### Adjusting share of Co replaced by Ir to reach a chosen shear modulus in MnCoGe2 (P6/mmm)

Question: at which share of Co replaced by Ir does the shear modulus of MnCoGe2 (P6/mmm) reach 77.53 GPa, within 0.50 GPa? Calculations with MACE-MPA-0 in MACE are used to find out. We can set up runs at 0, 33.3, 66.7 and 100 % and at no other setting.

The first setting tried is 33.3 %, which gives 75.85 GPa.

Since the value is too low and the trend is unknown, a test run follows at 66.7 %: 72.06 GPa.

The last step went the wrong way. On the other side, at 0 %, the value is 77.32 GPa.

Close enough to 77.53 GPa. Stopped after three runs.